Sought is the crystal among 10 germanium-doped crystals that contain oxygen with a change in volume per atom of -0.658 %, within 0.100 %. The change in volume per atom is calculated one candidate at a time with PET-MAD-S 1.6 in UPET. The distance to the site's neighbours of each candidate is known from earlier calculations and is listed below.

```
candidate   crystal structure                                                               defect  mean distance to neighbours (Å)
AlGaO3                    R3c                                           Ge-doped, cell of 40 atoms                            1.915
NaAlO2                   R-3m                                           Ge-doped, cell of 64 atoms                            1.926
MgGa2O4                spinel                                           Ge-doped, cell of 28 atoms                            1.926
ZnAlInO4                  R3m                                           Ge-doped, cell of 28 atoms                            1.867
BaBiO3                    R-3                                           Ge-doped, cell of 30 atoms                            1.943
RuO2                 P4_2/mnm                                           Ge-doped, cell of 24 atoms                            1.909
In2O3                    R-3c                                           Ge-doped, cell of 40 atoms                            1.962
InAgO2               P6_3/mmc                                           Ge-doped, cell of 32 atoms                            1.955
Ta2O5                    Cmmm  Ge-doped, +0.8% biaxial strain in the (001) plane, cell of 42 atoms                            1.941
Al2Ga2SiO8               C2/m                                           Ge-doped, cell of 26 atoms                            1.781
```

For germanium-doped crystals that contain oxygen, earlier calculations indicate that the change in volume per atom is mostly smaller where the distance to the site's neighbours is larger. Candidates are selected with this in mind. The search starts with Ge-doped AlGaO3, for which 0.778 % is obtained. This is too high, so a crystal with a larger distance to the site's neighbours is taken next: Ge-doped InAgO2, with 1.955 Å. It gives -2.235 %. A linear estimate from the last two results places the target near a distance to the site's neighbours of 1.934 Å. The closest remaining candidate, Ge-doped Ta2O5 at 1.941 Å, yields -0.666 %. With three runs made in total, this crystal is identified as the one sought.